# Search over strain along [001] under uniaxial stress for a target mean nearest-neighbour distance of HfAl3 (I4/mmm)

For HfAl3 (I4/mmm), the strain along [001] under uniaxial stress is sought at which the mean nearest-neighbour distance equals 2.8358 Å to within 0.0010 Å. The runs were made in UPET 0.3.1 with PET-OMat-S. Runs are possible at -2, -1, 0, +1 and +2 % and at no other settings.

A first run was made at +1 %, giving 2.8224 Å. A second run at -1 % was needed, because the value was too low and one run alone gives no direction. It yielded 2.8363 Å. The value is accepted, since it falls within the tolerance of the target. The search ends after two runs. The setting that would give exactly 2.8358 Å is estimated at about -0.93 % by interpolation between the runs.